## Setting the strain normal to the plane of Ni4AgAuSn2 (P4/mmm) by biaxial strain in the (001) plane

This memo records a search for the biaxial strain in the (001) plane at which Ni4AgAuSn2 (P4/mmm) has a strain normal to the plane of 1.5 %, within 0.3 %, using PBE in VASP. The set of permitted settings is -1.5, -0.75, +0.75 and +1.5 %. Runs outside this set are not possible.

Starting at -1.5 %, the calculation gives 2.9 %.

Value so far: too high. Known behaviour: a crystal that is stretched in a plane usually gets thinner across it. Next setting: -0.75 %, result 1.4 %. The target of 1.5 % is met within tolerance, and the search stops here.